Using LDA in Quantum ESPRESSO, we calculate the estimated Vickers hardness of 8 crystals of space group P3m1 that contain phosphorus one by one until a value of 6.9 GPa, within 0.3 GPa, is found. Earlier calculations give the volume per atom for every candidate, as listed in the following table.

| candidate | volume per atom (Å³) |
|---|---|
| Al3AsP2 | 20.8 |
| B6Sb5P | 16.4 |
| AlB2SbP2 | 16.3 |
| Al3P2N | 16.5 |
| GaB2P3 | 13.8 |
| AlGa2SbP2 | 22.2 |
| Ga2BP3 | 16.8 |
| Al4AsP3 | 20.6 |

Among crystals of space group P3m1 that contain phosphorus, a larger volume per atom mostly goes with a lower estimated Vickers hardness, according to earlier results. The search uses this trend.

For B6Sb5P, the first candidate, the estimated Vickers hardness comes out as 14.3 GPa. To lower the result, we select AlGa2SbP2, with a larger volume per atom of 22.2 Å³. Its value is 6.2 GPa. Linear estimation from the last two results points to a volume per atom of about 21.7 Å³. We take Al3AsP2, whose volume per atom of 20.8 Å³ is the closest available, and obtain 6.8 GPa. It is the crystal that was looked for, and the search ends here.